## Tuning the Fermi velocity of Fe2NiPt (Pmmm) by biaxial strain in the (010) plane

The aim is to find the biaxial strain in the (010) plane that brings the Fermi velocity of Fe2NiPt (Pmmm) to 4.198 ×10⁵ m/s, to within 0.006 ×10⁵ m/s. Calculations use PBEsol in Quantum ESPRESSO 7.5. Only the settings -1.6, -0.8, 0, +0.8 and +1.6 % are available for runs.

At 0 %, the first result is 4.158 ×10⁵ m/s. Too low so far. To find the right direction, a second run at +1.6 % is made, giving 3.936 ×10⁵ m/s. That step went the wrong way, so the next run is at -0.8 %, on the other side. It gives 4.200 ×10⁵ m/s. That is close enough to the target of 4.198 ×10⁵ m/s, and the search stops here. Between the runs, an interpolation puts exactly 4.198 ×10⁵ m/s at about -0.762 %.